Screening crystals that contain gallium for a chosen formation energy

The task: find which of 12 crystals that contain gallium reaches a formation energy of -0.691 eV/atom, within 0.020 eV/atom, calculating one candidate at a time with PET-OMat-S+D3(BJ) in UPET 0.3.1.

Earlier calculations give the mean nearest-neighbour distance of each candidate:

```json
[
  {"candidate": "Ga3SbAsP (Imm2)", "mean nearest-neighbour distance (Å)": 2.46},
  {"candidate": "Ga4Se3S (Cm)", "mean nearest-neighbour distance (Å)": 2.43},
  {"candidate": "GaIn3S4 (Pm)", "mean nearest-neighbour distance (Å)": 2.46},
  {"candidate": "Al3Ga2InAs6 (Pm)", "mean nearest-neighbour distance (Å)": 2.47},
  {"candidate": "AlGaIn4As3P3 (Cm)", "mean nearest-neighbour distance (Å)": 2.48},
  {"candidate": "AlGaSbAs (R3m)", "mean nearest-neighbour distance (Å)": 2.52},
  {"candidate": "Ga3InSe2S2 (P3m1)", "mean nearest-neighbour distance (Å)": 2.46},
  {"candidate": "Sc4GaInN6 (C2/m)", "mean nearest-neighbour distance (Å)": 2.21},
  {"candidate": "GaInN2 (R3m)", "mean nearest-neighbour distance (Å)": 2.00},
  {"candidate": "Al4Ga2Sb4AsP (P3m1)", "mean nearest-neighbour distance (Å)": 2.53},
  {"candidate": "GaAuBr4 (C2/m)", "mean nearest-neighbour distance (Å)": 2.38},
  {"candidate": "Ga8Te2Se3S3 (P3m1)", "mean nearest-neighbour distance (Å)": 2.46}
]
```

Among crystals that contain gallium, a larger mean nearest-neighbour distance mostly goes with a higher formation energy, according to earlier results. The search uses this.

For GaIn3S4, the first candidate, the formation energy is -0.618 eV/atom. This is above the target. A candidate with a smaller mean nearest-neighbour distance should help, and Ga4Se3S has one, at 2.43 Å. Its result is -0.593 eV/atom. The step to Ga4Se3S went away from the target despite the rule of thumb. Since the mean nearest-neighbour distance is not all that counts, the search goes on. To bring the value down toward the target, we try a smaller mean nearest-neighbour distance. GaAuBr4, at 2.38 Å, gives -0.688 eV/atom. That meets the target of -0.691 eV/atom, and the search stops after three runs.